### Finding the biaxial strain in the (001) plane that gives Li5PS4Cl2 (Amm2) a chosen mean nearest-neighbour distance

For Li5PS4Cl2 (Amm2), the task is to find the biaxial strain in the (001) plane at which the mean nearest-neighbour distance equals 2.2137 Å to within 0.0005 Å. The runs below are PET-OMAD-S calculations done in UPET. Keep in mind that the settings are fixed in advance. Only -1, -0.5, 0, +0.5 and +1 % can be used.

The first run, at -1 %, gives 2.2108 Å.

We know that stretching a crystal usually moves its atoms apart. With the current value too low, this points to 0 % as the next setting, which gives 2.2162 Å.

If we draw a straight line through the last two results, it meets the target at roughly -0.46 %. We use the closest setting, -0.5 %, and obtain 2.2138 Å.

That is close enough to 2.2137 Å, and no further runs are needed.